At what thickness of a film with (110) faces does the band gap of SrCaTe2 (P4/mmm) come to 1.57 eV, within 0.01 eV? I answered this with PBEsol calculations in the unnamed code. The calculations were limited to the settings 9.7, 12.9, 16.2 and 19.4 Å. Any answer therefore refers to one of these values rather than to a point in between.

I started at 16.2 Å, which gives 1.59 eV.

The value is above the target, but with only one result the direction is unclear, so I tried 19.4 Å next, which gives 1.57 eV.

This is within the tolerance, so the search ended here.